Here the question is which of 11 crystals that contain oxygen gives a band gap of 3.0 eV. A deviation of 0.1 eV is allowed. The band gap is calculated candidate by candidate, using PBEsol in the unnamed code. We start from known values. Earlier calculations give the mean nearest-neighbour distance of all candidates, listed here.

```
candidate	structure	mean nearest-neighbour distance (Å)
HfTi3O8	R-3m	2.0442
TiO2	rutile	1.9421
BaSnO3	cubic perovskite	2.2317
SiGeO4	I4_1md	1.7883
LaCuO3	R-3c	2.0406
CdO	wurtzite	2.1827
Ca2Ti2SO5	Fmm2	1.9768
Nd2MnO4	I4/mmm	2.1288
Sr2CaV2O7	Amm2	2.0505
Ba3Ti2TaO9	P-3m1	2.1572
GdSiO	R-3m	2.3064
```

The choice is guided by earlier results. In crystals that contain oxygen, the mean nearest-neighbour distance and the band gap mostly move in opposite directions. A larger mean nearest-neighbour distance points to a smaller band gap.

The search begins with CdO. The band gap is 0.0 eV. That is too low. So the next crystal should have a smaller mean nearest-neighbour distance. The choice is SiGeO4, with a mean nearest-neighbour distance of 1.7883 Å. It gives 3.0 eV. The search ends here. This crystal is the one sought.